We look for a crystal among 10 crystals that contain oxygen whose minimum direct gap is 2.0 eV, to within 0.1 eV. Each candidate is calculated in turn with SCAN, using VASP.

Previous calculations have established the formation energy of each candidate. These values are collected here.

| candidate | structure | formation energy (eV/atom) |
|---|---|---|
| NaRhO2 | R-3m | -1.4651 |
| BaSrHfGeO6 | F-43m | -3.1428 |
| Bi2SeO2 | I4/mmm | -0.9271 |
| HfSnO4 | Cmmm | -2.8793 |
| YSc2AlO6 | P-6m2 | -3.5822 |
| Li2InRhO4 | P-3m1 | -1.6033 |
| TiO2 | P4_2/nmc | -3.2738 |
| ZrTiPb2O6 | P4mm | -2.6494 |
| SiO2 | rutile | -2.9634 |
| KLuZr2O6 | Pmm2 | -3.4472 |

Among crystals that contain oxygen, a higher formation energy has mostly gone together with a smaller minimum direct gap in earlier results. The search uses this as a guide. Starting with SiO2, we obtain a minimum direct gap of 6.5 eV. Since the value is too high, the next candidate is Bi2SeO2, with a higher formation energy of -0.9271 eV/atom. Its result is 1.7 eV. Since the value is too low, the next candidate is NaRhO2, with a lower formation energy of -1.4651 eV/atom. Its result is 2.0 eV. It matches the target of 2.0 eV within the tolerance, and the search stops after three runs.